At which pressure does the volume per atom of Ti2TaNbCo8 (R3m) reach 12.34 Å³, within 0.02 Å³? Calculations with PBE in SIESTA answer this. The available settings are 0, 2.5, 5 and 7.5 GPa, and no others can be run.

At 0 GPa, the first value is 12.47 Å³.

So far the result is too high. It is known that pressure lowers the volume per atom. This points to 2.5 GPa as the next setting, which gives 12.34 Å³.

That lies within the tolerance around the target of 12.34 Å³. The search stops here.